Which share of Lu replaced by Sc gives Lu2AlGaO6 (R3) a band gap of 4.068 eV, within 0.010 eV, is determined here by calculations with PBE in the unnamed code. Runs could be performed at 0, 25, 50 and 75 % and at no other settings.

Starting at 25 %, the value obtained is 4.108 eV. Too high as it stands, the result leaves the direction open, so the next run is placed at 75 %. It gives 4.308 eV. The last step went the wrong way, so the next run is at 0 %, on the other side. It gives 4.061 eV. That result is within the tolerance, and no further runs were needed. An interpolation between the runs puts exactly 4.068 eV at about 3.7 %.